## Which of the films with (010) faces that contain oxygen has the wanted electron affinity

Which of 10 films with (010) faces that contain oxygen has an electron affinity of 3.72 eV, within 0.10 eV? The electron affinity is calculated with PBE0@PBE in GPAW 26.7.0, one candidate at a time. Before these calculations, the structures had been relaxed with r2SCAN. The table lists the band gap of each candidate from earlier calculations.

```
candidate,crystal structure,film,band gap (eV)
Nb2O5(010),Pmmn,19.3 Å,3.89
LaTaO4(010),P2/c,5.7 Å,7.08
Y2O3(010),Pccn,6.1 Å,5.06
NaNO2(010),Imm2,13.6 Å,4.64
In2O3(010),Pbcn,11.0 Å,2.33
KClO3(010),P2_1/m,11.2 Å,7.62
Al2SiGeO7(010),Cm,3.9 Å,3.76
Li5AlO4(010),Pmmn,12.8 Å,5.39
Ta2O5(010),Cmmm,6.5 Å,4.45
SnSiO4(010),Cmmm,9.7 Å,3.93
```

Earlier work on films with (010) faces that contain oxygen links band gap to electron affinity. A larger band gap mostly comes with a smaller electron affinity. The choice of candidates follows this.

1. The first candidate is Li5AlO4(010). Its electron affinity comes out at 1.12 eV.
2. The result is below the target, so we pick a crystal with a smaller band gap. This is In2O3(010), with 2.33 eV. It yields 5.72 eV.
3. By a linear estimate, the target corresponds to a band gap of about 3.66 eV. Among those left, Al2SiGeO7(010) (3.76 eV) is closest. The calculation gives 3.69 eV.

This crystal meets the target. No further candidates are needed.